Using revPBE+D3(BJ) in SIESTA 5.4.2, we calculate the density of 10 crystals of space group R3m one by one until one reaches 4.805 g/cm³, within 0.100 g/cm³.

For all candidates the mean atomic mass is known beforehand. The table below gives it.

```
candidate   mean atomic mass (u)
BaMgTeSe                      92
GaInAs2                       84
GaInN2                        53
BeHg4Te4Se                   140
GaInP2                        62
Ga2TeSe                       87
RbClO3                        34
GaInSb2                      107
MgSnN2                        43
BiSbTe2Se                    133
```

To choose among the candidates, we use what earlier results for crystals of space group R3m show: a higher mean atomic mass mostly comes with a higher density.

The first calculation, for BeHg4Te4Se, gives a density of 7.451 g/cm³. That is too high, so the next candidate has a lower mean atomic mass: GaInP2, with 62 u. It gives 4.472 g/cm³. Joining the last two results by a straight line, the target falls at a mean atomic mass of roughly 71 u. Among those left, GaInAs2 with 84 u is nearest, and its result is 5.337 g/cm³. After three runs, the search ends without a match. The results so far and the rule that guided the search place the wanted crystal at a mean atomic mass between 62 u and 84 u, yet none of the untried candidates falls in that range. The closest result was that of GaInP2, at 4.472 g/cm³.